Which of the crystals that contain titanium has the wanted density of states near the Fermi level

The task is to find, among 15 crystals that contain titanium, one with a density of states near the Fermi level of 0.30 states/eV per atom, give or take 0.03 states/eV per atom. Each candidate is calculated in turn with r2SCAN in the unnamed plane-wave code.

Each candidate's volume per atom is already known from past calculations. The table gathers them in one place.

```
candidate    structure  volume per atom (Å³)
Ti3Al2W         P4/mmm                  16.1
Ti3Al2W3           R32                  15.8
Ti3InC           Pm-3m                  15.2
TiTaGe2           Pmmm                  16.2
TiAl2Pt        Heusler                  14.9
Ti2TaNbC4       P4/mmm                  10.7
Ti3Ir3SiGe2         P3                  15.0
TiMoSi            Fmmm                  14.8
TiAlBi2O6          R-3                  11.6
ZrHf2TiN4         C2/m                  11.3
NaTiO2             R3m                  10.6
Zr2HfTi2N5         R3m                  11.0
TiNiSi           P-62m                  13.0
Ti5Nb               Cm                  17.4
Ti6AlNi           Pm-3                  15.7
```

In earlier results for crystals that contain titanium, those with a larger volume per atom mostly had a higher density of states near the Fermi level. This rule shapes which candidate comes next.

First up is ZrHf2TiN4, with a result of 0.36 states/eV per atom. The result is too high. The next pick is Ti2TaNbC4, with a smaller volume per atom of 10.7 Å³. It returns 0.29 states/eV per atom. That result is close enough to the target of 0.30 states/eV per atom. The search ends with this crystal.